**PtSi (Pnma): share of Si replaced by Ga required for a specified lattice parameter c**

For PtSi (Pnma), the share of Si replaced by Ga is varied until the lattice parameter c reaches 5.967 Å within 0.005 Å. All runs use PBEsol in VASP. The workflow accepts 0, 6.25, 12.5 and 25 % as settings and no others.

The initial run is made at 25 % and gives 6.014 Å.

With the first run at an end of the range and its value too high, only one direction is left to explore. The workflow continues with 12.5 %: 5.969 Å.

That lies within the tolerance, which ends the search.